Target: a density of states near the Fermi level of 0.460 states/eV per atom (within 0.005 states/eV per atom) for CrCoNi2B4 (Pm). The biaxial strain in the (001) plane is varied and each setting is calculated with PBE in GPAW 26.7.0. The answer is limited to the computed settings, which are -1.5, -0.75, 0, +0.75 and +1.5 %.

At 0 %, the starting point, the result is 0.514 states/eV per atom. The value is above the target. With one point the direction is unknown, so the next run is at −1.5 %, giving 0.557 states/eV per atom. A linear estimate through the last two points gives about +1.88 %, so the next run is at +1.5 %. It yields 0.458 states/eV per atom. This satisfies the tolerance. No more settings are tried.